## Finding the biaxial strain in the (0001) plane at which Ga3Pt2 (P-3m1) reaches a given density

For Ga3Pt2 (P-3m1), the density depends on the biaxial strain in the (0001) plane. Using PBEsol in VASP 6.6.1, we search for the biaxial strain in the (0001) plane that gives 12.044 g/cm³, within 0.010 g/cm³. Consider only -0.75, 0, +0.75 and +1.5 %, since runs at any other setting are not possible here.

Start with 0 %. The result is 12.231 g/cm³.
With the value too high, the next setting is chosen on the side indicated by the fact that stretching a crystal usually lowers its density. This is +1.5 %, and the result is 12.047 g/cm³.
The value is accepted. In total, two runs were made.